**Worked exercise: searching crystals that contain scandium for a given effective electron mass**

Exercise: search 10 crystals that contain scandium for an effective electron mass of 0.575 mₑ. The tolerance is 0.050 mₑ. We calculate one candidate at a time with PBEsol in CP2K. The geometries used here come from an earlier relaxation with PBE.

Earlier calculations give the band gap of each candidate. The table below lists these values.

| candidate | structure | band gap (eV) |
|---|---|---|
| LaScNb2O8 | C2 | 3.2 |
| ScAl2InN4 | Aem2 | 2.2 |
| YSc2InN4 | R3m | 0.7 |
| Sc4Al3InN8 | C2/m | 1.0 |
| YSc2AlN4 | I-4m2 | 0.3 |
| ScInSi2O7 | C2 | 3.3 |
| Sc2SiGeO7 | Cm | 4.3 |
| LuScAl2O6 | Pmma | 3.7 |
| ScAlB2N4 | P-42m | 2.0 |
| Sc3TaO7 | C222_1 | 3.4 |

Among crystals that contain scandium, a larger band gap mostly goes with a larger effective electron mass. This is known from earlier results. It helps us choose the next candidate.

A first calculation for Sc4Al3InN8 yields an effective electron mass of 0.466 mₑ. That value is too low. A larger band gap should help, so we try ScAlB2N4 (2.0 eV). The result is 0.540 mₑ. The value 0.540 mₑ for ScAlB2N4 lies within the tolerance. So ScAlB2N4 is the answer, found after two runs.